This study addressed the biaxial strain in the (0001) plane required for a density of 5.26 g/cm³ in VB2 (P6/mmm), within 0.01 g/cm³. The density was calculated with MACE-MPA-0 using MACE. Only the settings -3, -2, -1 and 0 % were available for the calculations.

We started at 0 % and obtained 5.13 g/cm³.
The value obtained so far was too low. Since stretching a crystal usually lowers its density, the search moved to −2 %, which gave 5.26 g/cm³.
With this value within the tolerance, the search ended.